## Which pressure gives the wanted minimum direct gap for Pb2SeS (P4/mmm)

The task is to find the pressure at which the minimum direct gap of Pb2SeS (P4/mmm) reaches 0.432 eV, within 0.010 eV. Calculations with r2SCAN in GPAW 26.7.0 answer it. The search is limited to 0, 1, 3 and 4 GPa. Runs cannot be made at any other setting.

First run: at 4 GPa, the value is 0.231 eV. No setting lies past the one used first. That first value was too low. The search can therefore move in one direction only. It moves to 3 GPa, which gives 0.295 eV. The last two runs suggest, on a straight line, a setting of about 0.9 GPa. The nearest available one is 1 GPa. At 1 GPa, the value is 0.428 eV. This is within the tolerance. The search ends.